The aim here is to find the biaxial strain in the (11-20) plane that gives W4MoN5 (P-6m2) a mean nearest-neighbour distance of 2.162 Å within 0.001 Å. All calculations were done with PBEsol in VASP. Only -1.5, -1, -0.5 and 0 % can be used as settings.

I started at 0 %, which gives 2.171 Å.
At this point the result was too high. It is known that stretching a crystal usually moves its atoms apart, so the next run used -1 % and gave 2.155 Å.
A linear estimate from the last two points gives about -0.56 %, so I chose the nearest available setting, -0.5 %. This yields 2.163 Å.
That is close enough to the target of 2.162 Å, and no further runs were needed.